We look for a crystal with a band gap of 2.663 eV, within 0.100 eV, among 11 crystals of four elements. Candidates are calculated one at a time with PBEsol, using PySCF. The structures used here come from an earlier relaxation with PBE.

The known mean atomic mass of all candidates is listed below.

```
candidate    structure  mean atomic mass (u)
TaAlCoRu          P4mm                 91.98
YSc2InN4          Cmmm                 43.71
Sr2TiSnO6       P4/mmm                 43.78
Rb2KScH6         Fm-3m                 26.10
AlGaBN3           P3m1                 24.92
SrCaHf2O6        I-42m                 58.07
In3Cu3AgSn        Pmm2                 95.21
W2MoSi3Ge3          C2                 85.09
Si3Ge3Sn2C2       P3m1                 56.36
Ba2ScNbO6        Fm-3m                 50.85
AlInAs2N4        P-4m2                 43.46
```

Among crystals of four elements, a higher mean atomic mass has mostly gone together with a smaller band gap in earlier results, and the search uses this to choose the next candidate.

The search begins with In3Cu3AgSn. Its band gap is 0.000 eV. The result is below the target. We therefore move to a crystal with a lower mean atomic mass, namely Ba2ScNbO6 (50.85 u), which gives 2.595 eV. The result lies within the tolerance, which makes this the crystal the search set out to find.